This section asks which biaxial strain in the (100) plane gives TiNbSi2Ge2 (C2) a density of 6.208 g/cm³, within 0.020 g/cm³. Each run is a PBE calculation in CP2K 2026.2. Runs are only possible at the following settings: -1.6, -0.8, 0, +0.8 and +1.6 %.

At 0 %, the starting point, the result is 6.124 g/cm³. So far the value is too low. Since stretching a crystal usually lowers its density, the next run moves to the side that this points to, with −1.6 %, and gives 6.279 g/cm³. From a linear estimate based on the last two runs, the target lies at about −0.87 %. Running at −0.8 %, the nearest available setting, yields 6.201 g/cm³. This meets the tolerance, and the search ends here, having taken three runs in total.